From 10 point defects in crystals that contain indium, find one with a defect formation energy of -3.0 eV, to within 0.2 eV. Candidates are calculated singly with PET-OMat-S in UPET 0.3.1.

For each candidate, earlier calculations provide the outward shift of the neighbours:

| candidate | crystal structure | defect | mean outward shift of neighbours (Å) |
|---|---|---|---|
| GaInN2 | R3m | Ga-on-In antisite, cell of 28 atoms | -0.156 |
| Sc4InN5 | R-3m | N vacancy (site 2 of 3), cell of 29 atoms | 0.094 |
| In2AsP | R3m | As-on-In antisite (next to 4 As), cell of 32 atoms | -0.035 |
| Al2Ga4InN7 | R3m | Ga-on-Al antisite (site 1 of 2), cell of 42 atoms | 0.057 |
| YSc3InN5 | Cm | N vacancy (next to 4 Sc and 2 Y), cell of 29 atoms | 0.074 |
| Ga3InAsP3 | P3m1 | As-on-Ga antisite (next to 3 As and 1 P), cell of 32 atoms | 0.102 |
| AlInO3 | C2/m | Al-on-In antisite, cell of 30 atoms | -0.183 |
| GaInSb2 | R3m | Ga-on-Sb antisite (next to 1 Ga and 3 In), cell of 28 atoms | -0.160 |
| InBiSb2Te6 | Imm2 | Te vacancy (site 6 of 6), cell of 29 atoms | 0.094 |
| Sc2Al2InN5 | R-3m | Al vacancy, cell of 39 atoms | 0.118 |

Among point defects in crystals that contain indium, a larger outward shift of the neighbours has mostly gone with a higher defect formation energy in earlier results, so the search uses this as a guide. First comes the Ga-on-In antisite in GaInN2. Its defect formation energy is -1.3 eV. The result lies above the target, so the Al-on-In antisite in AlInO3, whose outward shift of the neighbours is smaller at -0.183 Å, is tried. It gives -3.0 eV. Match found. The search is complete after two runs.